## Matching a required band gap within a set of crystals of space group R3

Among 12 crystals of space group R3, a crystal with a band gap of 3.49 eV, within 0.20 eV, was sought. Candidates were calculated one after another using r2SCAN in GPAW. All structures used here had been relaxed beforehand with PBEsol.

The candidates and their known mean atomic mass were as follows.

```json
[
  {"candidate": "Y2GaInO6", "mean atomic mass (u)": 45.8},
  {"candidate": "MgZnSiSnO6", "mean atomic mass (u)": 33.2},
  {"candidate": "LiCuBi2S6", "mean atomic mass (u)": 68.1},
  {"candidate": "LiTaNbAgO6", "mean atomic mass (u)": 48.5},
  {"candidate": "MgZnGeSnO6", "mean atomic mass (u)": 37.7},
  {"candidate": "MgTiSb2S6", "mean atomic mass (u)": 50.8},
  {"candidate": "TaCr3Si4", "mean atomic mass (u)": 56.2},
  {"candidate": "HfZn2GeO6", "mean atomic mass (u)": 47.8},
  {"candidate": "GaAu4Sn", "mean atomic mass (u)": 162.7},
  {"candidate": "Al3GaO6", "mean atomic mass (u)": 24.7},
  {"candidate": "AlBi3O6", "mean atomic mass (u)": 75.0},
  {"candidate": "MgTiAs2S6", "mean atomic mass (u)": 41.4}
]
```

For crystals of space group R3, earlier results indicated that band gap mostly fell as mean atomic mass rose, with a higher mean atomic mass giving a smaller band gap. Candidates were chosen accordingly. For the first candidate, TaCr3Si4, the calculated band gap was 0.00 eV. The result was below the target, so the next candidate had a lower mean atomic mass. This was Al3GaO6 (24.7 u), which gave 5.64 eV. The last two results, joined by a straight line, suggested a mean atomic mass of about 36.7 u. The next run was therefore for MgZnGeSnO6, at 37.7 u, and gave 3.06 eV. A straight line through the last two results put the target at a mean atomic mass of about 35.5 u. Of the remaining candidates, MgZnSiSnO6 came nearest, with 33.2 u, and it gave 3.32 eV. This crystal was accepted as the one sought, which ended the search.